## Searching crystals that contain tellurium for a target band gap

The band gap of 10 crystals that contain tellurium is not yet known. One with 1.56 eV, within 0.06 eV, is wanted. They are calculated one at a time with HSE06 in VASP 6.6.1. The structures were relaxed with PBEsol before these calculations. Known beforehand is the mean atomic mass of every candidate:

```
candidate       structure  mean atomic mass (u)
WTeO6                P2_1                 50.93
TaCu3Te4            P-43m                110.25
ZnTe               P6_422                 96.49
MgHg2Te2Se           Imm2                126.61
Cu3AgHg2Sn2Te8         C2                122.37
ZnSn4Te4Se            R3m                112.96
Li2HgSiTeSe3           Cm                 75.88
Zn3BeTeS3             R3m                 53.62
Mg2TeS                R3m                 52.07
Au2HgSiTeSe3           Cm                123.39
```

The candidates are crystals that contain tellurium. In earlier results for such crystals, a higher mean atomic mass mostly went with a smaller band gap. This rule guides the search. The search starts with Cu3AgHg2Sn2Te8. The result is 0.36 eV. Since this falls short of the target, the search moves to a lower mean atomic mass. Li2HgSiTeSe3 has 75.88 u and gives 1.83 eV. The value is too high. So the next pick is ZnTe, whose mean atomic mass is higher, at 96.49 u. It gives 1.34 eV. After three runs, the search stops here. The wanted crystal should have a mean atomic mass from 75.88 u to 96.49 u. This follows from the results so far and the search rule. No remaining candidate lies in that window. The closest result was for ZnTe, with 1.34 eV.